A search of crystals of space group P1 for a given band gap

Which of 11 crystals of space group P1 has a band gap of 4.63 eV, within 0.20 eV? The band gap is calculated with mBJ in VASP 6.6.1, one candidate at a time. All structures come from an earlier relaxation with PBEsol.

Already known for all candidates is the mean atomic mass, listed here:

```
candidate	mean atomic mass (u)
Si2As3PO14	26.79
SiGe2PbN4O2	46.86
ZrHfV2S8	52.34
Mg4SiGeSn2N8	34.21
Ge6TeSe3S2	72.03
Mg4SiGe3N8	28.45
Si3GeAs4SeO	55.15
SiGe3As4O2	57.77
GaInP2N4O2	33.45
ZrSi3Sn2O12	33.60
Al10GaInP6N6	30.18
```

For crystals of space group P1, mean atomic mass and band gap mostly move in opposite directions in earlier results. A higher mean atomic mass thus points to a smaller band gap. This rule is limited to crystals of space group P1.

The first candidate is Mg4SiGeSn2N8. Its band gap comes out at 3.07 eV. Below target. We move to a lower mean atomic mass and calculate Si2As3PO14, at 26.79 u. This gives 4.53 eV. This crystal is the one we were looking for. The search ends after two runs.